At which strain along [010] under uniaxial stress does the mean nearest-neighbour distance of AlBN2 (Cm) come to 1.5868 Å, within 0.0006 Å? We determine this with PBEsol in VASP. The available settings are 0, +1.5, +3 and +4.5 %, and no others.

The search begins at +4.5 %, where the result is 1.5989 Å. The value so far is too high. Since stretching a crystal usually moves its atoms apart, the next run moves to +1.5 %, which gives 1.5923 Å. The last two runs, joined by a straight line, point to about -1.0 %. At 0 %, the nearest available setting, the result is 1.5869 Å. This is close enough to the target of 1.5868 Å, which ends the search after three runs.